Searching sheets that contain tin for a target electron affinity

Which of 8 sheets that contain tin has an electron affinity of 4.0 eV, within 0.1 eV? We calculate the electron affinity for one candidate at a time, with LDA in SIESTA. These calculations start from structures that were already relaxed with rev-vdW-DF2.

The band gap of every candidate is already known from earlier calculations. Here they are.

```
candidate	form	band gap (eV)
GeSnPI	single layer	1.0
SnO	4 layers	0.4
BaSnF4	2 layers	3.5
HfSnO3	2 layers	2.6
ZrSnF6	single layer	4.9
SnSe	2 layers	0.8
GeSnSb4Te8	2 layers	0.4
SnSb2Te4	2 layers	0.4
```

Earlier results for sheets that contain tin show a pattern. Those with a larger band gap mostly have a smaller electron affinity. This guides the choice of the next candidate.

We start with BaSnF4. The result is 2.2 eV. That falls short. Next is SnO, whose band gap is smaller at 0.4 eV. The calculation yields 3.9 eV. That matches the target of 4.0 eV. The search ends here, after two runs.